The aim is to find the shear strain between [110] and [001] that brings the minimum direct gap of GaAs (zinc blende) to 1.093 eV within 0.005 eV. We calculate this with HSEsol in VASP. A relaxation with PBEsol provides the crystal structures used here. We compute this quantity only at 0, +0.75, +1.5 and +2.25 %.

The search begins at 0 %, which yields 1.190 eV. Because the first run sits at an extreme setting and its value exceeds the target, every remaining candidate lies on one side. The next run uses +0.75 % and yields 1.159 eV.

A straight line through the last two runs reaches the target at about +2.35 %. The nearest available setting, +2.25 %, gives 1.090 eV. With this value inside the tolerance around the target of 1.093 eV, the search concludes.